We search 11 crystals of three elements for a density of 8.8 g/cm³, allowing a tolerance of 0.3 g/cm³. Each candidate is treated individually with GPAW 26.7.0 at the LDA level.

Known values of mean atomic mass for the candidates are given below.

| candidate | structure | mean atomic mass (u) |
|---|---|---|
| RbLiS | P4/nmm | 41 |
| InCuO2 | R-3m | 53 |
| BaCO3 | P6_3/mmc | 39 |
| LiPbF3 | cubic perovskite | 54 |
| Mn2AuPd | Heusler | 103 |
| GaAlP2 | Pmn2_1 | 40 |
| AlInO3 | R-3c | 38 |
| Pt3Se4S2 | Cm | 107 |
| Cu2SiO4 | I-42m | 31 |
| LiIn2Pd | Heusler | 86 |
| AlBN2 | R3m | 16 |

Within crystals of three elements, a higher mean atomic mass has mostly been found together with a higher density in previous results, and this observation informs which candidate is examined next.

The initial candidate, AlBN2, returns a density of 3.4 g/cm³. This result is too low, so a crystal with a higher mean atomic mass is chosen next: LiIn2Pd, with a mean atomic mass of 86 u. It gives 8.6 g/cm³. With this result, the desired crystal has been found after two runs in total.